The search is among 12 crystals that contain potassium. The target is a minimum direct gap of 2.463 eV, within 0.200 eV. Calculations are made singly, with r2SCAN in GPAW 26.7.0. Before these calculations, the structures had been relaxed with PBEsol.

For each candidate, the mean atomic mass is known in advance. The values are as follows.

```json
[
  {"candidate": "KZnAs", "structure": "P-6m2", "mean atomic mass (u)": 59.80},
  {"candidate": "KPH2SO3", "structure": "Cm", "mean atomic mass (u)": 19.02},
  {"candidate": "K2SnCl6", "structure": "Fm-3m", "mean atomic mass (u)": 45.51},
  {"candidate": "K2NaCl3", "structure": "P-3m1", "mean atomic mass (u)": 34.59},
  {"candidate": "KYF4", "structure": "R-3m", "mean atomic mass (u)": 34.00},
  {"candidate": "KCaZrNbO6", "structure": "F-43m", "mean atomic mass (u)": 35.93},
  {"candidate": "RbK3Na4Te4", "structure": "P-43m", "mean atomic mass (u)": 67.09},
  {"candidate": "KScO2", "structure": "I4_1/amd", "mean atomic mass (u)": 29.01},
  {"candidate": "K5NaSe3", "structure": "P-62m", "mean atomic mass (u)": 50.60},
  {"candidate": "KAgBr2", "structure": "P-3m1", "mean atomic mass (u)": 76.69},
  {"candidate": "K2Li2AsBr", "structure": "R3m", "mean atomic mass (u)": 41.15},
  {"candidate": "KPt2S3", "structure": "R-3m", "mean atomic mass (u)": 87.57}
]
```

For crystals that contain potassium, earlier results indicate that a higher mean atomic mass mostly goes with a smaller minimum direct gap. The candidates are chosen with this in mind.

1. First, K2NaCl3 is calculated. The result is 5.844 eV.
2. The value is too high. The next candidate, RbK3Na4Te4, has a higher mean atomic mass (67.09 u). For it, 2.597 eV is obtained.

The target of 2.463 eV is met by this crystal. The search stops here.